**Finding the pressure at which Zr3GaMo3Sn (R3) reaches a target change in volume per atom**

The task is to find the pressure at which Zr3GaMo3Sn (R3) has a change in volume per atom of -3.7 %, to within 0.2 %. Calculations with PBEsol, performed in CP2K, provide the answer. Each run must use one of the following settings: 3, 6, 9 and 12 GPa.

A first calculation is made at 12 GPa. The result is -6.5 %. An extreme setting was tried first. Its result falls short of the target, which leaves settings on one side only. Next: 9 GPa, with -5.1 %. A linear estimate from the last two runs places the target near 6.0 GPa. We therefore run at 6 GPa, the closest setting available, and obtain -3.6 %. This result lies within the tolerance of the target, and the search ends here.